To find a crystal among 14 crystals of three elements with a volume per atom of 11.51 Å³ (within 0.80 Å³), I calculated candidates one at a time using r2SCAN in VASP. The table lists the known mean atomic mass for each candidate.

| candidate | structure | mean atomic mass (u) |
|---|---|---|
| NiRuSi2 | Pmn2_1 | 54.0 |
| ZrSnO4 | P-4m2 | 45.7 |
| Rb3NaH4 | Fmm2 | 35.4 |
| Zr3Hf2C5 | R-3m | 69.1 |
| Al5In3P8 | P3m1 | 45.4 |
| Mg2CdN2 | P-3m1 | 37.8 |
| TaSbSe5 | I4mm | 99.7 |
| TaNb3Ni8 | P3m1 | 77.4 |
| CdHg3As8 | C222 | 109.5 |
| HfTi7Si8 | Fmmm | 46.1 |
| GaInAs2 | R3m | 83.6 |
| WSnTe4 | Imma | 135.5 |
| TiGe3O8 | P2/m | 32.8 |
| HfNb2O6 | P4_2/mnm | 51.1 |

To pick the next candidate, it helps that earlier results for crystals of three elements show the volume per atom mostly rising with the mean atomic mass: a higher mean atomic mass tends to mean a larger volume per atom. For CdHg3As8, the first candidate, the calculation gives 25.94 Å³. With the last result too high, Zr3Hf2C5 follows (mean atomic mass 69.1 u, which is lower), and it gives 12.82 Å³. A straight line through the last two results puts the target at a mean atomic mass of about 65.1 u. Of those left, NiRuSi2 comes nearest (54.0 u), and it gives 12.75 Å³. To bring the value down, HfNb2O6 is next, as its mean atomic mass is lower (51.1 u). The result is 12.06 Å³. This crystal matches 11.51 Å³ within tolerance, which ends the search.